For Ti (fcc), we search for the biaxial strain in the (110) plane that brings the density of states near the Fermi level to 1.64 states/eV per atom, within 0.01 states/eV per atom. Each run uses PBEsol in VASP 6.6.1. Only the settings -3, -1.5, 0, +1.5 and +3 % are available for a run, and the search stays within them.

Starting at +1.5 %, we find 1.67 states/eV per atom. Too high, and with only one run we cannot yet choose a direction. At +3 %, the second run yields 1.72 states/eV per atom. Drawing a straight line through the last two results, we expect the target at about +0.6 %. The closest setting we can use is 0 %, which yields 1.64 states/eV per atom. This lies within the tolerance, so the search stops after three runs.